**Screening crystals of three elements for a target minimum direct gap**

The task is to find, among 14 crystals of three elements, one whose minimum direct gap is 1.505 eV, within 0.200 eV. I calculate candidates one by one with rev-vdW-DF2 in CP2K. I relaxed the crystal structures beforehand with r2SCAN+rVV10, a different method from the one behind these values.

For each candidate, the mean atomic mass is already known. The table gives it.

```
candidate	structure	mean atomic mass (u)
HCCl2	P2_1/c	21.0
PbHCl2	P2_1/c	69.8
SnPbBr4	P4/nmm	107.6
SnPbF4	P4/nmm	67.0
HfSeS	Pm	96.5
MoTeSe	P6_3mc	100.8
SnSeS	P6_3mc	76.6
W2TeSe3	P3m1	122.0
WMoTe4	Cmm2	131.7
SnHCl2	P2_1/c	47.7
SnPbCl4	P4/nmm	78.0
PtSeS	P6_3mc	102.0
SnSeS	Pm	76.6
SiHCl2	P2_1/c	25.0
```

Earlier results for crystals of three elements show that those with a higher mean atomic mass mostly have a smaller minimum direct gap, and I use that to guide the choice.

I start with SnSeS (Pm), which gives 0.756 eV.

Since the result lies below the target, I pick SnPbF4, whose mean atomic mass is lower at 67.0 u. It gives 3.515 eV.

Since the result lies above the target, I pick PbHCl2, whose mean atomic mass is higher at 69.8 u. It gives 1.398 eV.

This lies within the tolerance, so the search ends with this crystal after three runs.